# Finding the thickness of a film with (001) faces that gives SrO (rock salt) a target band gap

Which thickness of a film with (001) faces brings the band gap of SrO (rock salt) to 2.64 eV, within 0.01 eV? The answer is sought with LAK in VASP. The structures used here had first been relaxed with PBE. Calculations are available only at the following settings: 7.8, 10.4, 13 and 15.6 Å.

A first calculation at 13 Å yields 2.74 eV. This is too high, and one run does not show which way to go. A second run at 10.4 Å gives 2.69 eV. The last step went the right way but not far enough, so 7.8 Å comes next. It gives 2.64 eV. That falls within the tolerance, which ends the search. It took three runs in total.